Among 13 crystals that contain molybdenum, we seek a mean nearest-neighbour distance of 2.54 Å, within 0.03 Å. Each trial is one PET-OMat-S calculation in UPET 0.3.1.

For each candidate, the mean atomic mass is given:

```
candidate  structure  mean atomic mass (u)
CrMo3N4         P2/m                    49
TaNbAlMo3       Cmm2                    98
AlMoN2      P6_3/mmc                    38
HfMoN2         P-3m1                    76
Al2MoO6        P-31m                    27
Ru5Mo3          Pmm2                    99
TiMoC         I4_1md                    52
Co3IrMo4        Pmm2                    94
HfVMoC2          R3m                    70
Zr2MoN3        P-3m1                    53
PtWMo2        P4/mmm                   143
TaMoO4        P2_1/c                    57
Ta4WMo3N8       C2/m                    82
```

For crystals that contain molybdenum, earlier results show that those with a higher mean atomic mass mostly have a larger mean nearest-neighbour distance, so the choice follows mean atomic mass. The search begins with Ta4WMo3N8, giving 2.21 Å. Too low, so the next pick has a higher mean atomic mass: Ru5Mo3, 99 u, giving 2.69 Å. Linear estimate from the last two results: a mean atomic mass of about 94 u. The closest remaining candidate is Co3IrMo4, at 94 u. It gives 2.62 Å. The results so far and the rule guiding the search place the mean atomic mass of the wanted crystal between 82 u and 94 u. No untried candidate lies in this range, so the search ends without a match. The closest result was that of Co3IrMo4, at 2.62 Å.